Which of 10 crystals that contain bismuth has a band gap of 0.428 eV, within 0.070 eV? We answer this by calculating candidates one by one with r2SCAN in the unnamed code. The following table gives the mean nearest-neighbour distance of the candidates, as found in earlier calculations.

| candidate | structure | mean nearest-neighbour distance (Å) |
|---|---|---|
| LaGdPt2Bi2 | P-4m2 | 2.950 |
| ScBiO3 | Pnma | 2.144 |
| BiO2 | C2/c | 2.109 |
| Sr2Ti2Bi2OF2 | I4/mmm | 2.442 |
| Cs2BiSbTe4 | C2/m | 3.303 |
| Bi2SO2 | I4/mmm | 2.487 |
| BiVO4 | P4/nbm | 1.852 |
| Mg4Bi2O | I4/mmm | 2.421 |
| V2MnCoBi2 | R3m | 2.488 |
| Pt4Bi3Sb5 | R3 | 2.716 |

In earlier results for crystals that contain bismuth, the mean nearest-neighbour distance and the band gap mostly move in opposite directions, those with a larger mean nearest-neighbour distance having a smaller band gap. We follow this trend in choosing. A first calculation for Bi2SO2 yields a band gap of 1.212 eV. Being above the target, this points to a larger mean nearest-neighbour distance, so we try Pt4Bi3Sb5 at 2.716 Å. It yields 0.000 eV. From a linear estimate based on the last two candidates, a mean nearest-neighbour distance of about 2.635 Å should meet the target. The nearest remaining crystal is V2MnCoBi2, with 2.488 Å, and its result is 0.460 eV. The result agrees with 0.428 eV within the tolerance, so this is the crystal that was sought.